### Tuning the volume per atom of AlN (wurtzite) through the biaxial strain in the (0001) plane

Using PBEsol+D3(BJ) in Quantum ESPRESSO, we search for the biaxial strain in the (0001) plane that gives AlN (wurtzite) a volume per atom of 10.08 Å³, within 0.02 Å³. The choice is limited to -2.4, -1.6, -0.8 and 0 %, because runs were possible only at these settings.

The search begins at 0 %, and the result there is 10.30 Å³. Up to this point the value was too high. It is known that stretching a crystal usually gives it more volume, so the search moved to −1.6 % and obtained 10.07 Å³. The result lies close enough to 10.08 Å³ to count as a match, and the search stopped here.